I look among 11 crystals that contain arsenic for one with a Young's modulus of 122.1 GPa, to within 2.0 GPa. Each candidate is calculated in turn with PET-OMAD-S in UPET.

For each candidate the mean nearest-neighbour distance is already known from earlier calculations, as follows.

| candidate | mean nearest-neighbour distance (Å) |
|---|---|
| Ga3AsPN (Imm2) | 2.206 |
| Ba3Pd6Sb2AsP3 (Cm) | 2.656 |
| Al3GaAs3P (R3m) | 2.419 |
| GaB3As2N2 (P3m1) | 1.845 |
| Ga4In2As3P3 (Cm) | 2.425 |
| ScTaCd2As2 (F222) | 2.775 |
| PdAsS (P2_13) | 2.356 |
| Al5As2P2N (R3m) | 2.247 |
| AlIn5As6 (Cm) | 2.560 |
| LuYBiAs (R3m) | 2.911 |
| Nb2SbAsO10 (Pm) | 1.886 |

Earlier results for crystals that contain arsenic show that those with a larger mean nearest-neighbour distance mostly have a lower Young's modulus. I use this to choose the next candidate. Run 1 is Al5As2P2N, giving 82.8 GPa. Below target, so I go to GaB3As2N2, with a smaller mean nearest-neighbour distance of 1.845 Å, and get 175.4 GPa. The result is too high. Next is Ga3AsPN, with a mean nearest-neighbour distance of 2.206 Å, which is larger. It gives 122.6 GPa. This crystal meets the target of 122.1 GPa, and the search is over.